### Finding the biaxial strain in the (0001) plane at which Zn4CdTeS4 (R3m) reaches a target strain normal to the plane

We look for the biaxial strain in the (0001) plane at which Zn4CdTeS4 (R3m) has a strain normal to the plane of -1.24 %. A difference of 0.10 % is allowed. The runs use PBE in VASP 6.6.1. The available settings are -2, -1, +1 and +2 %. Runs at any other setting are not possible.

At -1 %, the first run gives 0.63 %. So far the result is too high. Because a crystal that is stretched in a plane usually gets thinner across it, the next setting is +1 %. It gives -0.61 %.

A straight line through the last two runs reaches the target at about +2.0 %. The nearest available setting is +2 %. It gives -1.20 %. This meets the target. The search is over after three runs.